Which of 10 crystals that contain rhenium has a mean nearest-neighbour distance of 2.8412 Å, within 0.0300 Å? I calculate the mean nearest-neighbour distance with PBE in SIESTA, one candidate at a time. As a guide, here is the known mean atomic mass of each candidate.

```
candidate           mean atomic mass (u)
Zr2Ta2ReW (C2/m)                   152.4
CrReS4 (P2/m)                       61.1
ReMoN2O2 (Pc)                       57.0
ReMoO6 (P4/mmm)                     47.3
TiVRe (Imma)                        95.0
HfTaRe (Imma)                      181.9
HfVRe (Imma)                       138.5
ZrVRe (Imma)                       109.5
TaRe2 (CdI2 type)                  184.5
Sr2MgReSe6 (Fm-3m)                  86.0
```

Within crystals that contain rhenium, the earlier data show that a higher mean atomic mass usually means a larger mean nearest-neighbour distance. This guides which crystal I look at next.

The first candidate is ReMoN2O2. Its mean nearest-neighbour distance comes out as 2.0202 Å. To bring the value up, I go to a crystal with a higher mean atomic mass: HfTaRe (181.9 u). It gives 2.8329 Å. This is the crystal I was looking for, so the search ends here.